# Determination of the biaxial strain in the (0001) plane at which Mo4Te2SeS5 (P3m1) attains a target mean nearest-neighbour distance

The question addressed was at which biaxial strain in the (0001) plane the mean nearest-neighbour distance of Mo4Te2SeS5 (P3m1) attains 2.455 Å, within 0.001 Å. It was answered by rev-vdW-DF2 calculations performed with VASP. Calculations can be performed only at the following settings: -4.5, -3, -1.5 and 0 %.

At 0 %, a value of 2.482 Å was obtained in the first run. A value that is too high has been obtained up to this point. Since stretching a crystal usually moves its atoms apart, the setting -3 % is selected next, and the result is 2.462 Å. According to a straight line through the last two runs, the target lies at about -4.1 %. The closest setting available, -4.5 %, gave 2.455 Å. The target of 2.455 Å is thus met within the tolerance, and the search is ended after three runs.